# Finding the thickness of a film with (001) faces that gives LiMgN (Pnma) a chosen mean nearest-neighbour distance

This section looks for the thickness of a film with (001) faces that gives LiMgN (Pnma) a mean nearest-neighbour distance of 2.007 Å, allowing a tolerance of 0.003 Å. The calculations were carried out with MACE-MPA-0+D3(BJ) in MACE. It should be said that runs could only be carried out at 5, 7.5, 10 and 12.5 Å, and no intermediate settings were considered.

A first run was made at 12.5 Å, and the result is 2.039 Å. The first run used the setting at one end of the available range, and the value it gave was too high. This meant that only the settings on one side of it were left to try, so the next run used 10 Å, which gave 2.020 Å.

Since the last step did not go far enough, the next run was at 7.5 Å, further on. The result is 2.007 Å. As this falls within the tolerance, no further runs were needed.